## Density of NbRuO4 (Cmmm) as a function of biaxial strain in the (010) plane

Which biaxial strain in the (010) plane brings the density of NbRuO4 (Cmmm) to 6.25 g/cm³? We accept results within 0.02 g/cm³. Each run is done with MACE at the MACE-MPA-0 level. Only the settings -1.5, 0, +1.5 and +3 % are available for runs.

At 0 %, the first calculation gives 6.12 g/cm³.

The last result is too low. The relevant physics is that stretching a crystal usually lowers its density. -1.5 % lies on the side this suggests. Its result is 6.24 g/cm³. The result falls within the tolerance. The search is done, with two runs in total.